At which biaxial strain in the (001) plane does the mean nearest-neighbour distance of ZnS (zinc blende) reach 2.328 Å, within 0.001 Å? PBEsol calculations in VASP 6.6.1 answer this. Calculations are available only at the following settings: -1.2, 0, +1.2 and +2.4 %.

A first run is made at 0 %. It gives 2.320 Å. It is known that stretching a crystal usually moves its atoms apart. As the value is too low, the search moves to +2.4 % and obtains 2.335 Å. By a linear estimate, the target lies at about +1.3 %. The next run uses the nearest available setting, +1.2 %, and gives 2.328 Å. The result meets the target of 2.328 Å within the tolerance, so no further run is needed. The search took three runs.